This search looks for the biaxial strain in the (001) plane that gives Si5Sn (P2_1/m) a mean nearest-neighbour distance of 2.360 Å, within 0.001 Å. Each run is a calculation with LDA in VASP 6.6.1. The calculations could be run only at -2, -1, 0, +1 and +2 %.

We start at −1 %. The result is 2.366 Å. So far the value is too high. Physics tells us that stretching a crystal usually moves its atoms apart. That points the search toward −2 %. The run there gives 2.360 Å. This meets the target closely enough, and the search ends.